For GaIn3Se4 (P3m1), the aim is a mean nearest-neighbour distance of 2.6008 Å within 0.0004 Å. The strain along [1-100] under uniaxial stress is varied, and each setting is calculated with PET-MAD-S 1.6+D3(BJ) in UPET. We were able to run the calculations at -0.75, 0, +0.75 and +1.5 %, and at no other settings.

We begin at -0.75 %, which yields 2.5946 Å.

Because stretching a crystal usually moves its atoms apart, a result that is too low tells us which side of the range to try next. We therefore choose 0 % and obtain 2.6006 Å.

This lies within the tolerance, which completes the search.